The question is which of 14 films with (100) faces has a minimum direct gap of 1.99 eV, within 0.10 eV. The minimum direct gap was calculated for one candidate at a time, with PBE in VASP. From earlier calculations, the mean nearest-neighbour distance is already available for all candidates:

| candidate | crystal structure | film | mean nearest-neighbour distance (Å) |
|---|---|---|---|
| ScGaO3(100) | C2/m | 12.7 Å | 1.90 |
| KLaPdO3(100) | C2/m | 6.5 Å | 2.27 |
| NbGaO4(100) | Cmmm | 13.1 Å | 1.89 |
| TiSnPb2O6(100) | I4/m | 8.5 Å | 2.06 |
| RbAlO2(100) | Pna2_1 | 8.5 Å | 2.00 |
| MgSnO2(100) | P4/nmm | 6.2 Å | 2.02 |
| LaNbSi2O8(100) | I-4m2 | 10.4 Å | 1.74 |
| HfO2(100) | C2/m | 6.3 Å | 1.98 |
| Zn4BeSe5(100) | I-4m2 | 4.0 Å | 2.33 |
| Cd3TeSeS(100) | Imm2 | 4.4 Å | 2.58 |
| Te5Se(100) | P2 | 11.6 Å | 2.71 |
| In5As4P(100) | I-4m2 | 6.5 Å | 2.64 |
| CaCdF4(100) | Pmmn | 5.8 Å | 2.32 |
| In5AsP4(100) | I-4m2 | 6.4 Å | 2.58 |

Earlier results for films with (100) faces show that those with a larger mean nearest-neighbour distance mostly have a smaller minimum direct gap, and this is used to guide the choice of candidates. The first candidate is In5As4P(100), with a calculated minimum direct gap of 0.86 eV. The value is too low. Moving to a smaller mean nearest-neighbour distance, the next candidate was KLaPdO3(100), with 2.27 Å, and it gave 0.62 eV. This result for KLaPdO3(100) runs against the expected trend, so the mean nearest-neighbour distance cannot be relied on entirely. Since the result is below the target, I chose a crystal with a smaller mean nearest-neighbour distance, namely ScGaO3(100) (1.90 Å), which gave 3.40 eV. A linear estimate from the last two points places the target near a mean nearest-neighbour distance of 2.09 Å. The closest remaining candidate is TiSnPb2O6(100), at 2.06 Å, which yielded 1.93 eV. The result agrees with 1.99 eV, which identifies this crystal as the one sought.